Searching crystals of space group R3m for a given formation energy

I look for a formation energy of −0.454 eV/atom, within 0.020 eV/atom, among 11 crystals of space group R3m. The calculations are done with MACE-MPA-0+D3(BJ) in MACE 0.3.16, one crystal at a time. Here is the volume per atom of each candidate, as found in earlier calculations.

```
candidate   volume per atom (Å³)
In4AsP3                     26.6
ZnGa2S4                     19.9
MoTeSe                      22.1
BiSbS3                      24.8
In5As3P2                    27.6
Hg2Pb3SeS4                  24.4
MgZn3CdTe5                  30.8
Mo4Se7S                     19.8
BiAsTe2S                    28.8
BiSb3Te5S                   30.5
CuBiAsCl                    26.8
```

Earlier results for crystals of space group R3m show that those with a larger volume per atom mostly have a higher formation energy. I use this to guide my choice.

To begin, I calculate In4AsP3 and obtain a formation energy of −0.176 eV/atom.

That is too high, so I turn to a crystal with a smaller volume per atom: MoTeSe, at 22.1 Å³. It gives −0.468 eV/atom.

That is within the tolerance, so this is the crystal I was looking for.